The aim is to find the pressure at which the mean nearest-neighbour distance of TcN (Pm-3m) comes to 2.014 Å, within 0.001 Å, using PBE calculations in Quantum ESPRESSO. The accessible settings are limited to 0, 1.5, 3 and 6 GPa, and no intermediate values can be run.

At 6 GPa, the first run gives 2.007 Å. So far the result is too low, and pressure usually brings the atoms closer together. This points to 3 GPa as the next setting, which yields 2.013 Å. This meets the target of 2.014 Å within the tolerance, and no further runs are needed after two runs.